At which pressure does the volume per atom of InN (wurtzite) come to 15.31 Å³, within 0.02 Å³? We settle this by calculations with PBEsol in the unnamed plane-wave code. Calculations are available only at the following settings: 0, 1.5, 3 and 4.5 GPa.

Starting at 3 GPa, the result is 15.15 Å³.

With the result too low, we can rely on a simple physical fact: pressure lowers the volume per atom. The setting that this suggests next is 1.5 GPa, and it gives 15.31 Å³.

Since this agrees with 15.31 Å³ within the tolerance, the search is complete after two runs.